## Finding a crystal with a given bulk modulus among crystals that contain thallium

For 10 crystals that contain thallium, the aim was to find one with a bulk modulus of 163.9 GPa, within 3.0 GPa. The bulk modulus was obtained one candidate at a time, with PBEsol in VASP. Listed below is the volume per atom of each candidate, taken from earlier calculations.

| candidate | volume per atom (Å³) |
|---|---|
| Y3TlP4 (Pm-3m) | 22.32 |
| InTlI2 (P4/mmm) | 34.91 |
| LaTl3 (Cu3Au type) | 27.53 |
| CsTiTlBr6 (P3m1) | 32.02 |
| TlPd3 (I4/mmm) | 16.11 |
| Li3TlSe3 (Pm-3m) | 23.90 |
| TlCl (rock salt) | 31.70 |
| Tl3IBr2 (P-6m2) | 36.85 |
| Tl2BiSbS4 (C2/m) | 25.47 |
| Li2TlCd (F-43m) | 19.14 |

For crystals that contain thallium, a larger volume per atom has been found in earlier results to go mostly with a lower bulk modulus. The choice was guided by this.

1. The first candidate taken was TlCl, and its bulk modulus came out as 23.4 GPa.
2. Too low a result was obtained, and the next candidate, TlPd3, was picked for its smaller volume per atom of 16.11 Å³. Its result is 165.7 GPa.

This crystal is therefore the one that was looked for, and the search was ended there.